Sought: the biaxial strain in the (001) plane that brings the density of TiMoSi3Ge (C2) to 6.11 g/cm³, within 0.01 g/cm³. Each run uses PET-MAD-S 1.6 in UPET. The choice is limited to -2.25, -1.5, -0.75 and 0 %, since calculations are possible at these settings and at no others.

First, 0 %: the run gives 5.98 g/cm³. It is known that stretching a crystal usually lowers its density. Because the current value is too low, the next run used -1.5 % and obtained 6.11 g/cm³. Since the result is within the tolerance, the search ends.